Which of the crystals of space group F222 has the wanted minimum optical phonon frequency

Goal: which of 8 crystals of space group F222 has a minimum optical phonon frequency of 29.5 cm⁻¹, within 3.0 cm⁻¹? Minimum optical phonon frequency calculated one candidate at a time, with PBE in the unnamed code.

Known from earlier runs: the bulk modulus of each candidate. See the table.

| candidate | bulk modulus (GPa) |
|---|---|
| HfTiSi2Ge2 | 125 |
| ZnCdSb4 | 31 |
| Sc2Ta2GaAs | 130 |
| TiTaSi2Ge2 | 144 |
| ZnCdP4 | 51 |
| ZnCdAs4 | 41 |
| TiNbSi2Ge2 | 141 |
| ZrTiSi2Ge2 | 122 |

We pick using a trend seen before in crystals of space group F222. Those with a higher bulk modulus mostly have a higher minimum optical phonon frequency. The trend is not assumed beyond crystals of space group F222.

1. First calculation, TiNbSi2Ge2: 121.2 cm⁻¹.
2. Over target, so lower bulk modulus next. Candidate ZnCdSb4, bulk modulus 31 GPa. Result: 31.5 cm⁻¹.

This crystal is the one we wanted. Search done after two runs.